Using PBE+D3(BJ) in the unnamed plane-wave code, we look for the pressure that brings the width of the top valence band of InSe (P6_3/mmc) to 1.96 eV, with a tolerance of 0.02 eV. The available settings are limited to -1, 0, 0.3, 0.7, 3, 7.5 and 10 GPa.

At 0 GPa, the first calculation yields 1.71 eV. Too low so far. To see which way the value moves, we make a second run at -1 GPa, which gives 1.61 eV. A straight line through the last two runs reaches the target at about 2.50 GPa. The nearest setting available is 3 GPa, which gives 1.85 eV. We are heading in the right direction, just not far enough yet. At 7.5 GPa the result is 1.89 eV. The step was in the right direction, so we keep going and run at 10 GPa. The result is 1.97 eV. That is within the tolerance, so the search ends here.